Calculations with HSE06@PBE in GPAW are used to determine the biaxial strain in the (11-20) plane at which the band gap of Al2GaIn3N6 (P3m1) equals 1.70 eV, within 0.02 eV. Structural relaxation preceded these calculations and was carried out with PBEsol. Runs can be performed at -2.4, -1.2, 0, +1.2 and +2.4 %, and at no other setting.

The first run, at 0 %, gives 1.64 eV. The result falls short of the target. To establish the direction, a second run is made at -1.2 %. It gives 1.70 eV. This meets the target within the tolerance. In total, two runs were needed.